Calculations with rev-vdW-DF2, run in Quantum ESPRESSO, are used to locate the strain along [11-20] under uniaxial stress at which the minimum direct gap of Bi2Te2S (R-3m) comes to 0.36 eV, with a tolerance of 0.01 eV. The structures used here are those obtained from a preceding relaxation with r2SCAN+rVV10. Calculations are available at -3, -2, -1 and 0 % and at no other settings.

The first run, at 0 %, gives 0.32 eV.
Since the first run sat at a limit of the range and undershot, the remaining candidates all lie on one side. Of these, -1 % comes next, with a result of 0.36 eV.
This lies within the tolerance of the target, and the search ends after two runs.